# Finding the pressure that gives Ti2Ni (Fd-3m) a target mean nearest-neighbour distance

Search for Ti2Ni (Fd-3m): at what pressure is the mean nearest-neighbour distance equal to 2.5070 Å, within 0.0020 Å? Each run is an MEAM calculation in LAMMPS 22 Jul 2025. Runs are available only at 0, 1.5, 3, 4.5 and 6 GPa.

First run: 0 GPa, giving 2.5165 Å. The value so far is too high. Since pressure usually brings the atoms closer together, the next setting is 3 GPa. It gives 2.4976 Å. A linear estimate from the last two runs puts the target at about 1.5 GPa. The next run is at 1.5 GPa, the nearest setting. Result: 2.5068 Å. This is within the tolerance. The search ends.